I want the share of Te replaced by S at which the volume per atom of ZnTe (zinc blende) reaches 24.19 Å³, within 0.50 Å³. I calculate it with PBEsol in SIESTA. I have no settings other than 0, 25, 50, 75 and 100 % to work with.

Starting point 25 %. Result: 26.27 Å³. Too high. One run does not show which way to go, so I try 75 %. It gives 21.75 Å³. The last two points, joined by a straight line, put the target near 48 %. Closest available: 50 %. It gives 23.91 Å³. This is close enough to 24.19 Å³. The search ends after three runs.